This section records a search for the biaxial strain in the (100) plane that brings the volume per atom of MgCd2Te2S (Imm2) to 32.217 Å³, with a tolerance of 0.080 Å³. All runs use PBE in Quantum ESPRESSO 7.5. Calculations are available only at the following settings: 0, +1, +2 and +3 %.

The search begins at 0 %, which gives 31.695 Å³. The next run uses +1 % and gives 32.060 Å³. This choice follows from the value so far being too low, since stretching a crystal usually gives it more volume. The step was in the right direction but fell short. A run further on, at +3 %, yields 32.828 Å³. The target lies between the results at +1 % and +3 %, so the next run is at +2 %, between the two. It gives 32.436 Å³. Neither +1 % nor +2 %, which are neighbouring settings, gives a result within the tolerance, although the target of 32.217 Å³ lies between their values. The better of the pair is +1 %, giving 32.060 Å³. Interpolating linearly, the target would be met at about +1.4 %.